To locate the biaxial strain in the (110) plane at which SiC (zinc blende) attains an in-plane stress of 13.75 GPa within 2.00 GPa, we performed PET-OMat-S calculations in UPET at several settings. Within the present set of calculations, the setting can take only the values -3, -1.5, +1.5 and +3 %, and values in between are not accessible.

We begin at -1.5 %, where the calculation yields -8.51 GPa.
As the current result is too low and more stretching needs more tensile stress, the search continues on the side this indicates, with +1.5 %. That run gives 7.64 GPa.
A straight line through the last two runs reaches the target at about +2.6 %. The nearest available setting is +3 %, and there the calculation gives 14.38 GPa.
The target of 13.75 GPa is thus met within the tolerance, which concludes the search.

For reference, all runs are summarized below in the order in which they were made.

```
strain (%)  in-plane stress (GPa)
-1.5                        -8.51
1.5                          7.64
3                           14.38
```